Ta2N (P-3m1): finding the pressure that gives the wanted shortest interatomic distance

We want the shortest interatomic distance of Ta2N (P-3m1) to be 2.092 Å, give or take 0.007 Å. The setting we change is the pressure. Each run is an r2SCAN+rVV10 calculation in the unnamed plane-wave code. Pick from -2, -1, 0, 0.9, 2.1, 3, 4.5, 7, 9, 15, 22.5, 30, 50, 75 and 100 GPa. Those are the only settings we can run.

First run: at 30 GPa, we get 2.119 Å. The last value was too high. Since pressure usually brings the atoms closer together, the right move is toward 50 GPa. The result there is 2.092 Å. That is within the tolerance, so the search stops here.